## Finding the biaxial strain in the (0001) plane that gives HfZnCdGeO6 (R3) a set density

Target: a density of 7.65 g/cm³ for HfZnCdGeO6 (R3), within 0.01 g/cm³. Calculations with PBE in GPAW 26.7.0 search over biaxial strain in the (0001) plane. Only the settings 0, +0.75, +1.5 and +2.25 % are available for runs.

Run one: +1.5 %, with 7.53 g/cm³. Because stretching a crystal usually lowers its density, a value that is too low points to 0 %. That setting gives 7.64 g/cm³. This is within tolerance of the target, 7.65 g/cm³, and the search ends after two runs.